The strain along [0001] under uniaxial stress that brings the volume per atom of Ge3N4 (P6_3/m) to 12.75 Å³ ± 0.01 Å³ is sought, using PBE in VASP 6.6.1. Runs are possible only at -1.6, -0.8, 0, +0.8 and +1.6 %.

Starting at 0 % gives 12.70 Å³. Stretching a crystal usually gives it more volume. As the value is too low, +1.6 % is the next setting to try. It gives 12.82 Å³.

The last two runs, joined by a straight line, meet the target at roughly +0.67 %. The next run is at +0.8 %: 12.75 Å³. That meets the target within the tolerance. The search stops here after three runs.

All runs are collected in the following table in the order of execution.

```
strain (%),volume per atom (Å³)
0,12.70
1.6,12.82
0.8,12.75
```